### Finding the share of Si replaced by V that gives ZrRuSi (P-62m) a chosen density of states near the Fermi level

We want to find the share of Si replaced by V at which ZrRuSi (P-62m) has a density of states near the Fermi level of 0.95 states/eV per atom, within 0.03 states/eV per atom. To find it, we use calculations with r2SCAN, carried out in the unnamed plane-wave code. Calculations are available only at the following settings: 0, 33.3, 66.7 and 100 %.

The search begins at 0 %, where the result is 0.42 states/eV per atom. Since the first run already sat at one end of the range of settings and its value was too low, the remaining candidates all lie on one side of it. Of these, 66.7 % comes next, and it gives 0.84 states/eV per atom. Since the last step helped but did not go far enough, the next run is at 100 %. It gives 0.94 states/eV per atom. With this, the target of 0.95 states/eV per atom is met within the tolerance, and the search is complete.